The workflow varies the strain along [100] under uniaxial stress for Zr2HfNbO8 (Pmm2). It stops when the calculated volume per atom is within 0.01 Å³ of 10.76 Å³. All runs use PBEsol in VASP 6.6.1. Calculations are restricted to the settings -3, -1.5, 0, +1.5 and +3 %.

At 0 %, the first run gives 10.81 Å³. The value so far is too high. Since stretching a crystal usually gives it more volume, the next setting is taken from the side this points to. That setting is −3 %. It gives 10.71 Å³.

The linear estimate through the two latest points is −1.5 %. Rounded to an available setting, this is −1.5 %. The calculation there gives 10.76 Å³. The result matches the target of 10.76 Å³ within the tolerance. No further runs are needed.